### Screening films with (100) faces that contain fluorine for a chosen value of ionisation energy

The task is to find which of 14 films with (100) faces that contain fluorine has an ionisation energy of 8.856 eV, within 0.200 eV. The ionisation energy is calculated for one candidate at a time, with PBE in Quantum ESPRESSO 7.5. The following table gives the band gap of every candidate, as found in earlier calculations.

<table>
<tr><th>candidate</th><th>crystal structure</th><th>film</th><th>band gap (eV)</th></tr>
<tr><td>KAlBrF3(100)</td><td>–</td><td>7 Å, Br at the surface</td><td>4.4</td></tr>
<tr><td>KAlF4(100)</td><td>–</td><td>7 Å, F at the surface</td><td>6.4</td></tr>
<tr><td>Cs2PdI2F4(100)</td><td>C2/m</td><td>13.3 Å</td><td>0.7</td></tr>
<tr><td>BiF3(100)</td><td>Pnma</td><td>9.8 Å</td><td>4.4</td></tr>
<tr><td>Na3HF2(100)</td><td>C2/m</td><td>10.0 Å</td><td>3.5</td></tr>
<tr><td>Al4N3F3(100)</td><td>C2</td><td>8.2 Å</td><td>2.4</td></tr>
<tr><td>Mg2Zn2ClF7(100)</td><td>–</td><td>13 Å, Cl at the surface</td><td>1.5</td></tr>
<tr><td>KAlClF3(100)</td><td>–</td><td>7 Å, Cl at the surface</td><td>5.1</td></tr>
<tr><td>LiAgF2(100)</td><td>Pmn2_1</td><td>9.4 Å</td><td>1.2</td></tr>
<tr><td>Cd2SnF6(100)</td><td>I4/mmm</td><td>7.9 Å</td><td>1.4</td></tr>
<tr><td>AlFeF5(100)</td><td>Immm</td><td>7.2 Å</td><td>0.2</td></tr>
<tr><td>BaCdSbF(100)</td><td>P4/nmm</td><td>7.0 Å</td><td>0.5</td></tr>
<tr><td>YTeF(100)</td><td>P4/nmm</td><td>6.1 Å</td><td>1.3</td></tr>
<tr><td>SrZnPF(100)</td><td>P4/nmm</td><td>8.1 Å</td><td>1.3</td></tr>
</table>

Within films with (100) faces that contain fluorine, those with a larger band gap have in earlier results mostly shown a higher ionisation energy, so the band gap serves as a guide when choosing among the candidates.

The search starts with AlFeF5(100), for which the result is 4.696 eV. The result is too low, so we pick KAlBrF3(100), which has a larger band gap of 4.4 eV. Its calculation gives 7.018 eV. The value is too low. A larger band gap should help, so we take KAlF4(100), whose band gap is 6.4 eV, and obtain 9.069 eV. That is too high, so the next candidate should have a smaller band gap: KAlClF3(100), with 5.1 eV, which gives 7.789 eV. After four runs, the search stops without finding the crystal it was meant to find. The rule behind the search and the values obtained so far place the wanted band gap between 5.1 eV and 6.4 eV, but no remaining candidate has a band gap in that range. Of the crystals computed, KAlF4(100) came closest, with 9.069 eV.